Here the question is which of 11 crystals of space group C2 that contain nitrogen reaches a density of 5.7 g/cm³, within 0.1 g/cm³. We answer it by calculating one candidate after another with r2SCAN in VASP. The following table gives the known mean atomic mass of all candidates.

| candidate | mean atomic mass (u) |
|---|---|
| HfSi3Ge2N8 | 37.1 |
| Sc6GaInN8 | 35.4 |
| Mg2SiSnN4 | 31.4 |
| Si3Sn3N8 | 39.5 |
| Mg3Zn3Al4N8 | 27.2 |
| ZrTiNb4N6 | 49.6 |
| MgZn3C4N8 | 23.8 |
| Mg3Zn3In4N8 | 46.7 |
| Sc6AlGaN8 | 29.9 |
| Mg3Zn3Ga4N8 | 36.7 |
| Al4N3F3 | 20.7 |

For crystals of space group C2 that contain nitrogen, earlier results link a higher mean atomic mass to a higher density in most cases, and the search relies on this link. The search starts with Mg2SiSnN4, whose density comes out at 4.3 g/cm³. Too low, so we pick a crystal with a higher mean atomic mass. The choice is Si3Sn3N8, at 39.5 u, which gives 5.4 g/cm³. The result falls short of the target. We turn to a crystal with a higher mean atomic mass, Mg3Zn3In4N8 with 46.7 u, and obtain 5.7 g/cm³. This crystal is the one the search looks for, so the search ends.